Among 12 crystals that contain gallium, one with a minimum direct gap of 0.29 eV within 0.05 eV is sought. LDA+SOC calculations in GPAW treat one candidate at a time. All crystal structures are those relaxed with r2SCAN before the present runs. Candidates listed with their known mean atomic mass:

```
candidate           mean atomic mass (u)
Ga2In2Te3Se (Fmm2)                103.86
AlGaCu2Se2S2 (C2)                  55.73
GaP (zinc blende)                  50.35
AlGa4As4P (Imm2)                   63.65
Al3GaAsP3 (Pmm2)                   39.81
AgGaS2 (I-42d)                     60.43
AlGaCu2Te2Se2 (C2)                 79.62
Ga2CuAuS4 (I-4)                    66.03
AlGa5As4P2 (Pmm2)                  61.44
Ga2AsP (Pmn2_1)                    61.34
Ga2Te5 (I4/m)                     111.06
GaAs (zinc blende)                 72.32
```

Within crystals that contain gallium, earlier data link a higher mean atomic mass with a smaller minimum direct gap in most cases. This guides the choice, and the rule is not applied beyond crystals that contain gallium.

1. The first candidate is AlGa4As4P, with a minimum direct gap of 0.70 eV.
2. The result exceeds the target. Next is GaAs, whose mean atomic mass is higher at 72.32 u, and it gives 0.19 eV.
3. Linear estimate: a mean atomic mass of about 70.62 u. The nearest remaining candidate, Ga2CuAuS4 (66.03 u), gives 0.30 eV.

This crystal is the one that was looked for. No further candidates are checked.